# Band gap of Zr3HfO8 (Pmmm) as a function of pressure

The pressure is varied until the calculated band gap of Zr3HfO8 (Pmmm) comes within 0.005 eV of 3.459 eV. All runs use optB86b-vdW in VASP 6.6.1. The structures used here had been relaxed previously with a separate method, PBE. Results may be obtained at 0, 3, 6 and 9 GPa, but not at intermediate or other settings.

The initial run is made at 0 GPa and gives 3.365 eV.

The value from the first run was too low, and that run already used an extreme setting. So the search can only go one way. 3 GPa comes next and gives 3.398 eV.

The straight line through the two most recent points crosses the target at about 8.5 GPa. A run at 9 GPa, the nearest available setting, gives 3.459 eV.

As this is within the tolerance of the target value, no further runs were made. The search required three runs.